Finding a given isotopically pure lattice thermal conductivity at 300 K among crystals that contain lithium

Goal: an isotopically pure lattice thermal conductivity at 300 K of 2.44 W/(m K), within 0.30 W/(m K), among 9 crystals that contain lithium. Method PET-OMat-S, program UPET 0.3.1, one crystal per run.

Listed below: candidates and mean atomic mass (known beforehand).

| candidate | mean atomic mass (u) |
|---|---|
| LiZnP (half-Heusler) | 34 |
| LiZnPS4 (I-4) | 33 |
| Li2CuSb (F-43m) | 50 |
| Li6SeS2 (I4/mmm) | 21 |
| Li8Se3S (Pm-3m) | 27 |
| NaLi2Sb (Heusler) | 40 |
| BaLiAs (P-6m2) | 73 |
| LiBeSb (P6_3mc) | 46 |
| LiMgN (half-Heusler) | 15 |

Guide for the search: in earlier results for crystals that contain lithium, isotopically pure lattice thermal conductivity at 300 K mostly falls as mean atomic mass rises, a higher mean atomic mass going with a lower isotopically pure lattice thermal conductivity at 300 K.

The first candidate, NaLi2Sb, gives 3.45 W/(m K).

Too high, so the search moves to a higher mean atomic mass. LiBeSb, with 46 u, gives 11.31 W/(m K).

Against the heuristic: LiBeSb is further from the target. Mean atomic mass is not all that counts. Continuing. Being above the target, the result points toward a higher mean atomic mass, so we calculate BaLiAs (73 u) and find 2.40 W/(m K).

This crystal fits. No further candidates checked.